Determination of the shear strain ε_xy at which Cu (fcc) attains a target shortest interatomic distance

Calculations with PBE in the unnamed plane-wave code were used to find the shear strain ε_xy that brings the shortest interatomic distance of Cu (fcc) to 2.544 Å within 0.002 Å. Within this data set, the setting takes the values 0, +0.29, +0.57, +0.86, +1.14, +1.43 and +1.71 % only.

The search starts at 0 %, with a result of 2.567 Å. A value that is too high at the very end of the range leaves only the settings on one side to be tried, and the search accordingly moved to +0.29 %, where the result was 2.559 Å. From a straight line through the previous two runs, the target is expected at about +0.83 %. The next run was therefore made at +0.86 % and gives 2.545 Å. With this result inside the tolerance, the search is complete. It required three runs.

The following table lists all runs in chronological order.

| strain (%) | shortest distance (Å) |
|---|---|
| 0 | 2.567 |
| 0.29 | 2.559 |
| 0.86 | 2.545 |